To find the share of Ga replaced by La giving GaAgO2 (R-3m) a mean nearest-neighbour distance of 2.166 Å (tolerance 0.006 Å), a series of SevenNet-0 calculations was run in SevenNet. Runs are limited to 0, 33.3, 66.7 and 100 %.

Run 1 at 33.3 % gives 2.098 Å. This is below the target. Since one run does not show which direction to take, a second run is made at 66.7 %. It gives 2.137 Å.

A straight line through the last two points meets the target at about 92 %, so the next run is at 100 %, the nearest available setting. It gives 2.166 Å. The result is within the tolerance, so no further runs are needed. Total: three runs.

The following table lists all runs in chronological order.

```
share replaced (%),mean nearest-neighbour distance (Å)
33.3,2.098
66.7,2.137
100,2.166
```